# The strain along [001] under uniaxial stress required for a target volume per atom in Co2Ni3Cu2 (Cm)

At which strain along [001] under uniaxial stress does Co2Ni3Cu2 (Cm) attain a volume per atom of 11.25 Å³, to within 0.01 Å³? This was determined from EAM calculations performed with LAMMPS 22 Jul 2025. Calculations are available only at the following settings: -1.6, -0.8, 0, +0.8 and +1.6 %.

At +1.6 %, the calculation gives 11.28 Å³.

Because stretching a crystal usually gives it more volume, a value that is too high indicates on which side the target lies. The next run was therefore made at 0 % and yielded 11.22 Å³.

The straight line through the last two points meets the target at roughly +0.80 %. We therefore ran +0.8 %, the nearest available setting, and obtained 11.25 Å³.

This agrees with the target of 11.25 Å³ within the tolerance, and the search ends after three runs.